# Finding a target ionisation energy among films that contain gallium

The search covers 10 films that contain gallium. Target: an ionisation energy of 4.923 eV, within 0.030 eV. Each run is one PBE calculation in VASP 6.6.1 for one candidate. From earlier calculations, the band gap of each candidate is known:

```
candidate           crystal structure                    film  band gap (eV)
GaBP2(11-20)                     P3m1                   3.5 Å           1.28
AlGaS3(100)                      C2/m                   7.6 Å           1.31
Al2Ga2InAs5(010)                   Cm                   6.2 Å           0.41
GaIn2As3(11-20)                  P3m1                   8.5 Å           0.87
Al3Ga2SbAs4(11-20)                R3m                   6.2 Å           0.27
AlGaSbP(11-20)                      –  8 Å, Sb at the surface           1.18
Al2GaInP4(010)                     Cm                   7.9 Å           1.44
AlGaAsN(11-20)                    R3m                   3.6 Å           2.03
Al2Ga2InSb5(100)                 Imm2                   6.7 Å           0.19
ScAl2Ga3N6(10-10)                P31m                   4.9 Å           1.65
```

Among films that contain gallium, earlier results link band gap and ionisation energy: those with a larger band gap mostly have a higher ionisation energy. This helps us pick.

First candidate: AlGaAsN(11-20). Result: 5.585 eV.

Too high. We move to a smaller band gap and pick GaIn2As3(11-20), whose band gap is 0.87 eV. This gives 4.927 eV.

This is the crystal we wanted. It took two runs.